**Adjustment of the density of states near the Fermi level of Hf2Ge (I4/mcm) by share of Ge replaced by Al**

The aim is to determine the share of Ge replaced by Al for which Hf2Ge (I4/mcm) attains a density of states near the Fermi level of 0.68 states/eV per atom, within a tolerance of 0.03 states/eV per atom. The calculations are carried out in GPAW with PBEsol. Calculations are available only at the following settings: 0, 25, 50, 75 and 100 %.

At 100 %, the initial calculation yields 0.97 states/eV per atom. At the extreme setting used first, the value was too high. This leaves only the settings on one side to be tried. The run at 50 % gives 0.68 states/eV per atom. This value meets the target of 0.68 states/eV per atom within the tolerance, which concludes the search.